**Locating the share of Ge replaced by Sn at which GeS (single layer) reaches the wanted mean nearest-neighbour distance**

At which share of Ge replaced by Sn does the mean nearest-neighbour distance of GeS (single layer) come to 2.457 Å, within 0.002 Å? We answer this with MACE-MPA-0 runs in MACE. We can run the calculations only at 0, 16.7, 66.7, 83.3 and 100 %.

We begin with 16.7 %, which yields 2.461 Å.
Above target, direction unknown. Second run at 0 %: 2.451 Å.
No setting meets the target. The neighbouring settings 0 % and 16.7 % bracket 2.457 Å, yet both miss the tolerance. 16.7 % comes closest at 2.461 Å, and linear interpolation puts the target near 10 %.